Setting biaxial strain in the (0001) plane so that HfTi2CN2 (P3m1) has the wanted density

PET-OMat-S calculations in UPET are used to find the biaxial strain in the (0001) plane at which HfTi2CN2 (P3m1) has a density of 7.955 g/cm³, to within 0.020 g/cm³. Runs are limited to -1.2, 0, +1.2 and +2.4 %.

The first run, at 0 %, gives 8.218 g/cm³.

Current value: too high. It is known that stretching a crystal usually lowers its density. This points to +2.4 % as the next setting, and it gives 7.960 g/cm³. That lies close enough to the target of 7.955 g/cm³, and the search stops here after two runs.